**Finding a crystal with a given transverse speed of sound among crystals of space group P3m1 that contain nitrogen**

We now ask which of 11 crystals of space group P3m1 that contain nitrogen has a transverse speed of sound of 2.92 km/s, within 0.06 km/s, calculating the transverse speed of sound for one candidate at a time with r2SCAN in the unnamed plane-wave code.

To steer the search we use the mean atomic mass, which is already known for every candidate, as shown in the table below.

| candidate | mean atomic mass (u) |
|---|---|
| HfWN | 125.4 |
| ZrWN | 96.4 |
| TiWN | 81.9 |
| HfMoN | 96.1 |
| ZrCdN2 | 57.9 |
| Hf2WCN2 | 96.8 |
| GaIn2N3 | 56.9 |
| Ti2NbCN2 | 38.1 |
| AlGa3In2N6 | 45.8 |
| YScInN3 | 48.5 |
| Zr2TaC2N | 66.9 |

Within crystals of space group P3m1 that contain nitrogen, earlier results show that a lower transverse speed of sound is mostly found together with a higher mean atomic mass, and we let this guide the choice.

Beginning with AlGa3In2N6, we find a transverse speed of sound of 3.74 km/s. This is too high, so a crystal with a higher mean atomic mass is chosen next: TiWN, with a mean atomic mass of 81.9 u. It gives 3.53 km/s. As the last result is too high, we pick Hf2WCN2, whose mean atomic mass of 96.8 u is higher, and find 3.56 km/s. The rule of thumb fails for Hf2WCN2, whose result lies further from the target, and this reminds us that the mean atomic mass is not the only influence. We carry on with the search. Since the result is too high, HfWN comes next. Its mean atomic mass of 125.4 u is higher. The calculation gives 2.96 km/s. Since this is within the tolerance of the target, this crystal is the one we were looking for.